Setting the ionisation energy of Ge (diamond) by adjustment of the thickness of a hydrogen-capped film with (001) faces

For Ge (diamond), the aim is an ionisation energy of 4.97 eV, within 0.02 eV, and the quantity to be varied is the thickness of a hydrogen-capped film with (001) faces. The calculations were carried out at the r2SCAN+rVV10 level in VASP 6.6.1. The crystal structures had previously been relaxed with PBEsol. Calculations are, however, available only at 5.7, 7.1, 8.5 and 10 Å, so the answer must be drawn from these settings alone.

A first calculation at 10 Å produces 4.87 eV. 7.1 Å is taken next, because the first run, made at the outermost setting, returned a value that was too low and so left only one direction open. The value at 7.1 Å is 5.11 eV. Since 7.1 Å and 10 Å bracket the target, 8.5 Å, lying between them, is tried next and yields 4.97 eV. This falls within the tolerance, and the search concludes after three runs.